Screening of crystals of space group Pna2_1 by band gap

The band gap was to come to 4.6 eV, within 0.2 eV, for one of 10 crystals of space group Pna2_1. The candidates were calculated singly with HSE06@PBE in GPAW. Relaxation of the structures had been done with PBEsol, ahead of the calculations listed here. The table below lists the known mean atomic mass of each candidate.

```json
[
  {"candidate": "NaGaO2", "mean atomic mass (u)": 31.18},
  {"candidate": "ZnSnN2", "mean atomic mass (u)": 53.03},
  {"candidate": "ZnCl2", "mean atomic mass (u)": 45.43},
  {"candidate": "MgSiN2", "mean atomic mass (u)": 20.10},
  {"candidate": "LiInSe2", "mean atomic mass (u)": 69.93},
  {"candidate": "AlAgO2", "mean atomic mass (u)": 41.71},
  {"candidate": "MgSnN2", "mean atomic mass (u)": 42.76},
  {"candidate": "NbAsO4", "mean atomic mass (u)": 38.64},
  {"candidate": "MgGeAs2", "mean atomic mass (u)": 61.69},
  {"candidate": "SiO2", "mean atomic mass (u)": 20.03}
]
```

Earlier results for crystals of space group Pna2_1 showed that those with a higher mean atomic mass mostly had a smaller band gap. This guided the choice of candidates.

1. The search began with SiO2, which gave 7.5 eV.
2. Being too high, the result pointed to a higher mean atomic mass. MgSnN2 (42.76 u) was calculated next and gave 2.2 eV.
3. A linear estimate from the last two results pointed to a mean atomic mass of about 32.47 u. The nearest remaining candidate was NaGaO2 (31.18 u), which gave 4.6 eV.

The crystal sought had been found, after three runs.